# Search over pressure for a target minimum direct gap of ZrHf2TiO8 (Cm)

It is to be determined at which pressure the minimum direct gap of ZrHf2TiO8 (Cm) is 3.23 eV, with a tolerance of 0.01 eV. PBE calculations in GPAW 26.7.0 are used for this. The crystal structures had been relaxed with r2SCAN before these calculations were made. Only the settings 0, 2, 4 and 8 GPa are available for the runs.

A first run was made at 0 GPa, giving 3.12 eV. The first run used an extreme setting and gave too low a value. The search can therefore proceed in one direction only, and 4 GPa is selected next. The result is 3.18 eV.

According to a straight line through the last two points, the target lies at about 7.3 GPa. A run at the nearest setting, 8 GPa, yielded 3.23 eV. This agrees with the target of 3.23 eV within the tolerance. The search is therefore completed, after three runs.